Which of the 10 crystals that contain silicon has a density of 14.22 g/cm³, to within 0.20 g/cm³? Calculations with PBEsol in the unnamed plane-wave code answer this, taking one candidate at a time. Values of mean atomic mass, already known for all candidates, are as follows.

```
candidate  structure  mean atomic mass (u)
CoSi2          Fm-3m                 38.37
RuSi           P2_13                 64.58
NiSi           P2_13                 43.39
YSi        rock salt                 58.50
LaPtSi        I4_1md                120.69
Ni2Si       P6_3/mmc                 48.49
SiSe2           Ibam                 62.01
W3Si2         P4/mbm                121.54
Si3N4          I-43d                 20.04
Li2Si           R-3m                 13.99
```

In earlier results for crystals that contain silicon, the density mostly rises with the mean atomic mass: a higher mean atomic mass goes with a higher density. The candidates are chosen accordingly. YSi is calculated first. Its density is 4.10 g/cm³. Too low. Next: W3Si2, with a higher mean atomic mass (121.54 u). Result: 14.22 g/cm³. This crystal is the one sought, and the search ends after two runs.